Crystals of four elements: picking a crystal with the desired formation energy

The task is to find, among 11 crystals of four elements, one whose formation energy is −0.576 eV/atom within 0.030 eV/atom. The formation energy comes from PBEsol calculations in SIESTA, run for one candidate at a time. The table lists the volume per atom for each candidate, as obtained in earlier calculations.

\begin{tabular}{lrr}
\hline
candidate & structure & volume per atom (Å³) \\
\hline
Al4CoNi2Rh & Pmmm & 12.1 \\
Sr2Cu2SiGe & Pmm2 & 22.4 \\
VCd2SbAs4 & Pmm2 & 26.4 \\
SrCaMn2Bi4 & P4mm & 27.3 \\
MgGeSeS & R3m & 20.5 \\
AlGa5AsN5 & Cm & 13.0 \\
Mn2FePd4Pt & Pmm2 & 14.1 \\
CdSnTeSe & P3m1 & 33.2 \\
Al3GaSb2As2 & P3m1 & 26.3 \\
Zr2NbCN2 & Immm & 11.7 \\
BaNi2GeAs & C2/m & 19.2 \\
\hline
\end{tabular}

Earlier results for crystals of four elements show that those with a larger volume per atom mostly have a higher formation energy. That guides the choice of the next candidate.

1. The search begins with SrCaMn2Bi4, which gives −0.261 eV/atom.
2. To bring the value down, the next candidate has a smaller volume per atom: Sr2Cu2SiGe (22.4 Å³). The result is −0.393 eV/atom.
3. From the last two results, the linear estimate is a volume per atom of about 15.6 Å³. Among those left, Mn2FePd4Pt is nearest with 14.1 Å³. It gives −0.179 eV/atom.
4. Mn2FePd4Pt broke the rule of thumb and moved the result away from the target, so more than the volume per atom is involved. The search continues. To bring the value down, the next candidate has a smaller volume per atom: Al4CoNi2Rh (12.1 Å³). The result is −0.737 eV/atom.
5. A straight line through the last two results puts the target at a volume per atom of about 12.7 Å³. Of the remaining candidates, AlGa5AsN5 comes closest with 13.0 Å³, and it gives −0.604 eV/atom.

This is close enough to −0.576 eV/atom, and the search ends here after five runs.